The aim was to find the biaxial strain in the (110) plane at which SrTaO3 (cubic perovskite) attained a density of 7.930 g/cm³ within 0.020 g/cm³. Calculations were performed with PET-MAD-S 1.6 in UPET. Only the settings 0, +1.5, +3 and +4.5 % were available for the calculations.

At 0 %, the initial run resulted in 8.058 g/cm³. The next step followed from the fact that stretching a crystal usually lowers its density. Given that the value so far was too high, +3 % was evaluated and produced 7.792 g/cm³.

A straight line through the last two runs reached the target at about +1.4 %. The nearest available setting, +1.5 %, gave 7.922 g/cm³. This met the target of 7.930 g/cm³ within the tolerance, completing the search after three runs.

The runs described above were made in the order shown below.

```
strain (%)  density (g/cm³)
0                     8.058
3                     7.792
1.5                   7.922
```